Task: find the volume per atom that gave Co (diamond) a pressure of 16.5 GPa, to within 2.0 GPa. The calculations were done with LDA in the unnamed code. Only 12.119, 12.669, 13.22, 13.771, 14.322 and 15.424 Å³ were open to calculation, so the answer had to be chosen from among these values.

We began at 13.771 Å³ and obtained 0.0 GPa. Given a value that was too low, and given that a smaller volume means a higher pressure, the search moved to 12.119 Å³. The calculation returned 28.3 GPa. Treating the last two results as lying on a straight line gave an estimate of about 12.81 Å³, so the next run was made at 12.669 Å³, yielding 16.7 GPa. The value was within the tolerance of the target, which ended the search.